### Adjusting the mean nearest-neighbour distance of Ti2GeC (P6_3/mmc) by strain along [0001] under uniaxial stress

At which strain along [0001] under uniaxial stress does Ti2GeC (P6_3/mmc) have a mean nearest-neighbour distance of 2.287 Å, within 0.001 Å? Calculations with MACE-MPA-0 in MACE provide the answer. It is worth keeping in mind that the runs are limited to a fixed set of settings, namely -1.5, -0.75, 0, +0.75 and +1.5 %.

A first calculation at 0 % yields 2.279 Å. Our current result is too low. We know from physics that stretching a crystal usually moves its atoms apart. This points to +1.5 % as the next setting, and the calculation gives 2.286 Å. This agrees with the target within the tolerance, which concludes the search.